Control of pressure in KMgF3 (cubic perovskite) by isotropic strain

In this example, runs with PBE in the unnamed code are made at different settings of isotropic strain until the pressure of KMgF3 (cubic perovskite) lies within 0.30 GPa of 4.21 GPa. Runs can be carried out at -3, -2.4, -1.8, -1.2 and -0.6 %, and at no other setting.

The search starts at -3 %. The result there is 7.42 GPa.

Result so far: too high. Physical basis for the next step: compressing the lattice raises the pressure. Next setting: -1.8 %, giving 4.08 GPa.

This is within the tolerance, so the search ends.